Question: at which biaxial strain in the (001) plane does the strain normal to the plane of MnFe2Ni3 (P4/mmm) reach 0.50 %, within 0.09 %? Answered with PBEsol calculations in VASP. Only the settings -1, -0.5, +0.5 and +1 % are open for runs.

Starting at +1 %, the result is -0.90 %. So far the result is too low. Because a crystal that is stretched in a plane usually gets thinner across it, the search moves to -0.5 %. The result there is 0.45 %. That lies close enough to the target of 0.50 %, and the search stops here after two runs.